The aim is to find the biaxial strain in the (001) plane at which the in-plane stress of CsCdIF2 (Pmmm) reaches -0.685 GPa, within 0.060 GPa. Calculations with PBE+D3(BJ) in CP2K are used to answer this. Calculations are available only at the settings -1, -0.5, +0.5 and +1 %.

The first run, at +0.5 %, gives 0.314 GPa.

At this stage the value was too high. It is known that more stretching needs more tensile stress. The search therefore turned to -1 %, and the result was -0.644 GPa. That result is within the tolerance, and the search is complete after two runs.